The question addressed is which of 12 crystals of space group C2/m has a minimum direct gap of 1.20 eV, within 0.20 eV. The minimum direct gap is calculated one candidate at a time with WC in SIESTA. Values of formation energy from earlier calculations are given below for each candidate.

\begin{tabular}{lr}
\hline
candidate & formation energy (eV/atom) \\
\hline
Ba2LaSbO6 & -2.718 \\
LuGaO3 & -2.685 \\
LuInO3 & -2.555 \\
Mg3HgF8 & -3.101 \\
Mg3ZnF8 & -3.327 \\
Sr2MgB2Se6 & -1.026 \\
LuAlO3 & -3.244 \\
Ba4HfSnO8 & -3.043 \\
Mg3CdF8 & -3.265 \\
PbSbS2Br & -0.578 \\
Ba2LaVO6 & -3.056 \\
Mg2TiGeO6 & -2.545 \\
\hline
\end{tabular}

Earlier results for crystals of space group C2/m show that those with a higher formation energy mostly have a smaller minimum direct gap. This trend is used to guide the choice of candidates.

A first calculation was made for LuGaO3, giving 3.04 eV. That is too high, so the next candidate should have a higher formation energy: Sr2MgB2Se6, with a formation energy of -1.026 eV/atom. It gives 1.22 eV. This crystal is therefore taken to be the one sought, and the search is concluded after two runs.